# Selecting among films with (001) faces that contain oxygen by electron affinity

Among 9 films with (001) faces that contain oxygen, one with an electron affinity of 1.53 eV, to within 0.07 eV, is sought. Each candidate is calculated in turn with RPBE in SIESTA. All calculations use crystal structures relaxed previously with PBEsol. Earlier calculations provide the band gap of all candidates. They are listed here.

```
candidate     crystal structure    film  band gap (eV)
HfO2(001)                rutile   9.6 Å            4.1
Mg4ZnO5(001)               Immm   7.5 Å            1.7
ZrHfO4(001)                P2/c  10.6 Å            3.3
GeSnO4(001)              P2_1/c   4.9 Å            1.1
LiAlO2(001)            P4_12_12   7.8 Å            3.9
YNbO4(001)                 P2/c   7.9 Å            3.5
ZrO2(001)                P2_1/c   5.2 Å            4.0
Al4SiO8(001)               C2/m  14.8 Å            2.7
KBrO4(001)               I4_1/a   9.8 Å            3.3
```

The choice among films with (001) faces that contain oxygen is guided by earlier results. Within films with (001) faces that contain oxygen, a larger band gap mostly comes with a smaller electron affinity.

A first calculation for LiAlO2(001) yields 2.27 eV.

The result exceeds the target. HfO2(001), whose band gap is larger at 4.1 eV, follows and gives 1.50 eV.

This crystal satisfies the target, and no further candidates are needed.